# Effective electron mass of ZrTiO4 (Cm) as a function of biaxial strain in the (001) plane

At which biaxial strain in the (001) plane does the effective electron mass of ZrTiO4 (Cm) reach 1.51 mₑ, within 0.10 mₑ? We answer this with calculations using LDA in SIESTA 5.4.2. The crystal structures were relaxed beforehand with a different method, PBEsol. For this question, the set of allowed settings is fixed: 0, +1, +2 and +3 %.

At 0 %, the first run gives 1.78 mₑ.

The result of the first run, made at the edge of the range of settings, was above the target. This leaves settings on one side only. Of these, +1 % is run next, with the result 1.28 mₑ. The target of 1.51 mₑ lies between the results of 0 % and +1 %. These two settings are neighbours, so there is nothing left to try between them, and neither result is within the tolerance. The closer result belongs to +1 %, at 1.28 mₑ. By linear interpolation, the target would be reached at about +0.5 %.